Among 10 crystals that contain bismuth, a crystal with a Young's modulus of 137 GPa within 4 GPa is sought. The Young's modulus is calculated for one candidate at a time, with SevenNet-l3i5 in SevenNet. Values of volume per atom from earlier calculations are available for all candidates. They are given below.

```
candidate           volume per atom (Å³)
Ba6GaBiO2 (P4/mmm)                  34.0
ScFeBi2O6 (R3)                      13.4
Cd2BiSbO6 (R3)                      14.3
Cr3NiBi4 (P-3m1)                    23.0
LaAl2BiO6 (P4/mmm)                  11.0
LiBiO2 (P6_3/mmc)                   17.5
TaPb2BiS6 (C2/m)                    25.6
GaInBiP (Cm)                        29.5
In2Ni6BiSb (Pmm2)                   16.3
Ge2BiSbTe5 (P1)                     33.3
```

Among crystals that contain bismuth, a larger volume per atom has mostly gone with a lower Young's modulus in earlier results. The choice of candidate is guided by this.

The search starts with In2Ni6BiSb, which gives 61 GPa. With the result too low, LaAl2BiO6 is calculated next, as its volume per atom of 11.0 Å³ is smaller. The value obtained is 281 GPa. From a straight line through the two most recent points, a volume per atom of about 14.5 Å³ is expected to meet the target. Among those left, Cd2BiSbO6 (14.3 Å³) is nearest, and its result is 97 GPa. A linear estimate from the last two results places the target at a volume per atom near 13.6 Å³. The closest remaining candidate is ScFeBi2O6, at 13.4 Å³, which yields 120 GPa. In total, four runs were made. According to the results and the rule of the search, the volume per atom of the wanted crystal should lie between 11.0 Å³ and 13.4 Å³. Since no untried candidate has a value in that range, the search is stopped. The nearest result was that of ScFeBi2O6, 120 GPa.